Goal: among 9 crystals that contain hafnium, a crystal with a volume per atom of 16.81 Å³ (within 0.30 Å³). Each candidate was run singly with PET-OMAD-S in UPET.

Candidates, with their mean atomic mass already known:

```
candidate,structure,mean atomic mass (u)
HfV5CN5,P3m1,42.9
Hf3NbB8,P6/mmm,59.6
Hf6W6BiSb3,R3,171.8
BaSrHf2O6,Pmm2,67.8
ZrHf3Ti2N6,Pm,67.2
Hf2V2CN3,C2/m,64.1
HfMo2N3,P-3m1,68.7
HfTaSi,Ima2,129.2
Ba4Zr3HfO12,Im-3m,59.7
```

Previous results for crystals that contain hafnium had shown that the volume per atom was mostly larger where the mean atomic mass was higher. This was used to pick candidates. Run 1 was on Ba4Zr3HfO12. The volume per atom came to 14.56 Å³. Below target, so the search went to HfMo2N3, whose mean atomic mass of 68.7 u is higher. Result: 10.37 Å³. The run on HfMo2N3 did not follow the rule of thumb and took the result away from the target. Other factors besides the mean atomic mass were at work. The search went on. To bring the value up toward the target, a higher mean atomic mass was tried: HfTaSi, at 129.2 u, which gave 16.90 Å³. Its result lay within the tolerance, so this was the crystal looked for. The search ended after three runs.